## Which of the crystals with the Heusler structure meets a target shear modulus

We look for the crystal among 11 crystals with the Heusler structure whose shear modulus is 32.9 GPa, within 2.0 GPa, and calculate the shear modulus of one candidate at a time with PBEsol in VASP.

Earlier calculations supply the mean nearest-neighbour distance for all candidates, and the table below lists them.

| candidate | mean nearest-neighbour distance (Å) |
|---|---|
| ScGaAg2 | 2.812 |
| YAu2Sn | 2.999 |
| ScTaFe2 | 2.622 |
| ZrInAu2 | 2.909 |
| Mg2CdAg | 2.908 |
| LiNi2Sn | 2.563 |
| YCu2Sn | 2.831 |
| AlRu2W | 2.629 |
| LaTlHg2 | 3.216 |
| YAg2Sn | 2.991 |
| TiNbRu2 | 2.679 |

Earlier results for crystals with the Heusler structure show that those with a larger mean nearest-neighbour distance mostly have a lower shear modulus, and this guides the choice of the next candidate.

We begin with ScTaFe2 and obtain 89.8 GPa.

That is too high, so the next candidate has a larger mean nearest-neighbour distance: YAg2Sn, at 2.991 Å. It gives 18.7 GPa.

The linear estimate from the two latest results points to a mean nearest-neighbour distance near 2.917 Å. The closest remaining candidate is ZrInAu2, at 2.909 Å, which yields 31.6 GPa.

With this result, the search has found the crystal it looks for.